Our goal is an elastic constant C33 of 303.54 GPa, within 20.00 GPa, and the candidates are 8 crystals that contain tantalum. Each is calculated separately with PET-OMAD-S using UPET 0.3.1. From earlier calculations, we know the formation energy of each candidate. The values are collected in the table below.

| candidate | structure | formation energy (eV/atom) |
|---|---|---|
| TaVSi2As2 | P4mm | -0.55 |
| Ta4NbVN6 | P-6 | -1.27 |
| Ta2SiC | P4/mmm | 0.03 |
| HfTaV2Ge2 | P4mm | -0.56 |
| TaNbN2 | P4/mmm | -1.14 |
| TaPdGe | P4/nmm | -0.29 |
| TaWGe2 | R-3m | 0.42 |
| Ti3Ta2Al11 | P4mm | -0.35 |

For crystals that contain tantalum, earlier results suggest that the formation energy and the elastic constant C33 tend to move in opposite directions: a higher formation energy mostly comes with a lower elastic constant C33. This guides the choice of candidates.

Our first calculation is for HfTaV2Ge2, and it returns an elastic constant C33 of 329.62 GPa. Since the value lies above the target, we turn to a crystal with a higher formation energy, namely TaVSi2As2 with -0.55 eV/atom, and obtain 310.55 GPa. Because this result meets the target of 303.54 GPa within the tolerance, this crystal is the one the search was after.